# Solving for the thickness of a film with (0001) faces at which AlGaO3 (R-3) reaches a target minimum direct gap

The target is a minimum direct gap of 5.24 eV for AlGaO3 (R-3), within 0.01 eV. The setting to vary is the thickness of a film with (0001) faces. Each run uses HSE06@PBE in GPAW 26.7.0. All structures had been relaxed with PBE before this step. We can run the calculation at 4.5, 8.9, 13.4 and 17.9 Å, and at no other setting.

The first run is at 17.9 Å. It gives 5.30 eV. An extreme setting was tried first. The value there is too high. Only one direction is left open. Setting 13.4 Å is run next. It yields 5.27 eV. The value moved toward the target but fell short of it. We go further, to 4.5 Å. The result is 4.39 eV. The runs at 4.5 Å and 13.4 Å lie on either side of the target. A run at 8.9 Å, between them, follows. It returns 5.24 eV. This is within the tolerance. The search ends.